### B3PN2 (Imm2): band gap controlled by biaxial strain in the (100) plane

Calculations with evGW0@r2SCAN, carried out in VASP, are used to find the biaxial strain in the (100) plane that brings the band gap of B3PN2 (Imm2) to 1.669 eV, within 0.030 eV. Relaxed structures served as input, obtained beforehand with PBEsol. Runs exist for 0, +1.2, +2.4 and +3.6 % only.

A first calculation at 0 % returns 1.837 eV. Too high a value at the very first setting, which lies at one end of the range, leaves settings on one side only. Of these, +1.2 % is tried next and gives 1.724 eV. A further step in the same direction, to +2.4 %, returns 1.587 eV. Settings +1.2 % and +2.4 % sit next to each other, and their results enclose 1.669 eV without either falling within the tolerance. Closest is +1.2 %, giving 1.724 eV. A linear estimate puts the target at about +1.7 %.

The table below gives every run in the sequence in which it was performed.

| strain (%) | band gap (eV) |
|---|---|
| 0 | 1.837 |
| 1.2 | 1.724 |
| 2.4 | 1.587 |